Identifying, among crystals of two elements, a crystal of given Sommerfeld coefficient

This search looks for a crystal with a Sommerfeld coefficient of 10.88 mJ/(K²·mol of atoms), within 0.40 mJ/(K²·mol of atoms), among 11 crystals of two elements. Each candidate is calculated separately with PBEsol+DMFT as implemented in w2dynamics 1.1.5 on the bands of Quantum ESPRESSO 7.5. Before these calculations, all structures were relaxed with PBEsol. The calculations assume a paramagnet at 600 K.

The candidates and their quasiparticle mass enhancement, known from earlier calculations, are as follows.

```
candidate  structure  mass enhancement
NiTe       NiAs type               1.3
Co2Si       P6_3/mmc               1.5
TiIr            Pmma               1.1
VAl3          I4/mmm               1.3
CrNi5           Cmmm               2.2
InNi3       P6_3/mmc               1.8
MnB             Cmcm               2.6
Mn3As          Pm-3n               2.9
CrPt          P4/mmm               2.8
MnCo            R-3m               1.9
Mn2C          I4/mcm               1.6
```

Earlier results show that for crystals of two elements the Sommerfeld coefficient is mostly larger when the quasiparticle mass enhancement is larger. The choice of candidates follows this trend.

The search begins with VAl3, which gives 0.79 mJ/(K²·mol of atoms). With the value too low, the next choice is Mn3As, whose quasiparticle mass enhancement of 2.9 is larger. The calculation gives 12.62 mJ/(K²·mol of atoms). The last two results, taken on a straight line, reach the target at a quasiparticle mass enhancement of approximately 2.7. The candidate closest to this value is CrPt (2.8), for which the result is 10.60 mJ/(K²·mol of atoms). With this result the target of 10.88 mJ/(K²·mol of atoms) is met within the tolerance, and the search among the crystals ends here.